### Worked example: the share of Mg replaced by Ni at which MgO (rock salt) reaches a given density

We wish to know the share of Mg replaced by Ni at which the density of MgO (rock salt) comes to 4.591 g/cm³, give or take 0.200 g/cm³. Calculations with PBEsol, carried out in VASP, will settle the question. Only the settings 0, 25, 50 and 100 % can be computed. Intermediate values are not available.

At 50 % the calculation gives 5.382 g/cm³. The value is above the target. One run alone does not show the direction to move in, so we try 25 % next and obtain 4.475 g/cm³. This lies within the tolerance, so we are finished after two runs.